For Li2O (antifluorite), the pressure is sought at which the lattice parameter a equals 4.529 Å to within 0.005 Å. The runs were made in LAMMPS with rigid-ion Morse. The choice of setting is confined to 0, 3, 6 and 9 GPa, as runs cannot be performed anywhere else.

A first run was made at 0 GPa, giving 4.623 Å. With the value so far being too high, the search is moved towards 6 GPa, because pressure usually shortens the lattice parameters. This run gives 4.559 Å. According to a straight line through the last two points, the target lies at about 8.8 GPa. A run at the nearest setting, 9 GPa, yielded 4.532 Å. This agrees with the target of 4.529 Å within the tolerance. The search is therefore completed, after three runs.